### How we set the mean nearest-neighbour distance of ZnSnP2 (I-42d) by changing the biaxial strain in the (110) plane

What we set out to find was the biaxial strain in the (110) plane that brought the mean nearest-neighbour distance of ZnSnP2 (I-42d) to 2.414 Å within 0.001 Å, using r2SCAN calculations in VASP. Only the settings 0, +1, +2 and +3 % are admissible for the calculations.

The first run, at +3 %, gave 2.435 Å. Since stretching a crystal usually moves its atoms apart, and our value was too high, we went to +2 % next. It came out at 2.428 Å. From the last two runs, a linear estimate gave about 0.0 %. We could not run exactly there, so we took 0 % and got 2.414 Å. This was close enough to 2.414 Å, so no further runs were needed.